## Picking a crystal from crystals that contain aluminium by its volume per atom

Which of 11 crystals that contain aluminium has a volume per atom of 14.071 Å³, within 0.500 Å³? To find out, the volume per atom is calculated with PET-OMat-S in UPET, one candidate at a time. Each candidate comes with a known mean atomic mass, collected in the table below.

| candidate | structure | mean atomic mass (u) |
|---|---|---|
| Al2Ga3N5 | R3m | 33.3 |
| La2TiAlSe6 | Fm-3m | 82.6 |
| Al5Cu3 | Pmm2 | 40.7 |
| Li2AlInW4O16 | C2 | 47.8 |
| AlInCoCu | P4mm | 66.1 |
| MnCr3AlGa | P4mm | 51.3 |
| Al2In3As2P3 | Cm | 64.1 |
| AlIn5As3N3 | P3m1 | 72.3 |
| HfAl3 | I4/mmm | 64.9 |
| Sc2AlBiO6 | R3 | 42.2 |
| AlGaIn2S6 | R3 | 51.9 |

The choice is guided by a trend seen in earlier results for crystals that contain aluminium: those with a higher mean atomic mass mostly have a larger volume per atom as well. For Al2In3As2P3, the first crystal tried, the result is 25.057 Å³. Being too high, the result points towards a lower mean atomic mass, so Al5Cu3 is tried next. Its mean atomic mass is 40.7 u, and it yields 14.295 Å³. The result sits close enough to the target to settle the matter, and the search ends with this crystal after two runs.